### Determination of the pressure that yields a target density in Ta3AlCo8 (C2/m)

This section determines the pressure at which the density of Ta3AlCo8 (C2/m) equals 12.274 g/cm³ to within 0.010 g/cm³, using PBEsol calculations in CP2K. The available runs are restricted to 0, 1.5, 3 and 4.5 GPa, and no intermediate settings can be computed.

A first calculation at 0 GPa gives 12.201 g/cm³. The current value is too low. It is known that pressure raises the density. The search therefore moves to 3 GPa, which yields 12.338 g/cm³. From a linear estimate based on the last two runs, the target lies at about 1.6 GPa. The next run is therefore made at 1.5 GPa, the nearest available setting, and gives 12.271 g/cm³. The target, 12.274 g/cm³, is thus reached within the tolerance after three runs.